This section determines the biaxial strain in the (0001) plane that brings the minimum direct gap of SnS2 (CdI2 type) to 2.605 eV within 0.020 eV. The calculations use G0W0@PBE in VASP 6.6.1. The geometries rest on PBE+D3(BJ), with which we relax each crystal before the calculations reported here. The setting must come from the list -2, -1, 0, +1 and +2 %, as these are the only values at which a run is possible.

At 0 %, the starting point, the calculation yields 2.458 eV.

We are below the target but cannot yet tell which way to move, so we calculate at -2 % as well. This gives 2.643 eV.

The runs at -2 % and 0 % lie on either side of the target, so -1 %, between them, comes next. It returns 2.598 eV.

This meets the target 2.605 eV within the tolerance and ends the search after three runs.

To reach exactly 2.605 eV, interpolation between the runs suggests about -1.16 %.